GPAW 26.7.0 calculations with HSE06@PBE guide the search. The target is a band gap of 2.594 eV for AlGa6InN8 (P-42m), within 0.010 eV. We vary the biaxial strain in the (001) plane. The crystal structures come from an earlier relaxation with PBE. We restrict the search to the settings we can compute, which are -2.4, -1.2, 0, +1.2 and +2.4 %.

The first run, at 0 %, gives 2.555 eV.

This is below the target. We do not yet know the direction, so a second run at -1.2 % follows. It yields 2.590 eV.

This lies within the tolerance of the target, so the search ends.